## A search of crystals of space group R3m for a target minimum direct gap

Here we search 15 crystals of space group R3m for one with a minimum direct gap of 2.18 eV, accepting a deviation of 0.10 eV. The calculations, made one candidate at a time, use LDA in Quantum ESPRESSO. It should be mentioned that the crystal structures were taken from an earlier relaxation with r2SCAN. For every candidate the mean atomic mass is already known, as listed in the following table.

| candidate | mean atomic mass (u) |
|---|---|
| RbGeI3 | 107.76 |
| AlBN2 | 16.45 |
| Sc3AlInN5 | 34.67 |
| MgZn2S3 | 41.87 |
| Al5B2As7 | 48.64 |
| Al5B2N7 | 18.18 |
| Al5Sb2P3 | 47.14 |
| ZnS | 48.72 |
| ZnAlSbTe | 85.43 |
| ScGe3H3O6 | 27.84 |
| GaAlAs2 | 61.64 |
| ZnTe | 96.49 |
| Tl3AsS3 | 112.03 |
| ZnCd4Se2S3 | 76.91 |
| TlGeI3 | 131.54 |

Earlier results for crystals of space group R3m show that those with a higher mean atomic mass mostly have a smaller minimum direct gap. We use this trend to guide our choice.

Our starting candidate is TlGeI3, whose minimum direct gap is found to be 0.97 eV.

Because this is too low, the next run is for ZnTe, a crystal with a lower mean atomic mass (96.49 u). It yields 1.03 eV.

The result falls short of the target. Following the rule of thumb, we move to a lower mean atomic mass and calculate GaAlAs2, whose mean atomic mass is 61.64 u. The result is 0.68 eV.

Against our expectation, GaAlAs2 takes us further from the target. Evidently the mean atomic mass does not determine the result on its own. Since the value is too low, the next candidate should have a lower mean atomic mass. We take AlBN2 (16.45 u) and find 3.95 eV.

A linear estimate from the last two results suggests a mean atomic mass of roughly 40.91 u. Among those left, MgZn2S3 is the nearest, at 41.87 u. Its result is 2.15 eV.

Since the value lies within the tolerance, this is the crystal we set out to find. In total the search required five runs.